Calculations with PET-OMat-S+D3(BJ) in UPET 0.3.1 were run for GaCuO2 (R-3m) to find the biaxial strain in the (10-10) plane giving a maximum zone-centre phonon frequency without LO shift of 674.9 cm⁻¹, within 2.0 cm⁻¹. Runs were limited to -0.5, 0, +0.5 and +1 %, and the answer was sought among these settings only.

We started at +0.5 %, which gave 685.1 cm⁻¹.

Because the value was too high and one run could not tell the direction, the next run was placed at -0.5 %. It gave 705.6 cm⁻¹.

The last two runs, joined by a straight line, pointed to about +1.00 %. The next run was therefore made at +1 %, the nearest available setting, and gave 674.7 cm⁻¹.

This met the requirement, and no further runs were made.

Each run described above appears in the table that follows, in the order in which it was carried out.

| strain (%) | max. phonon at Γ, no LO shift (cm⁻¹) |
|---|---|
| 0.5 | 685.1 |
| -0.5 | 705.6 |
| 1 | 674.7 |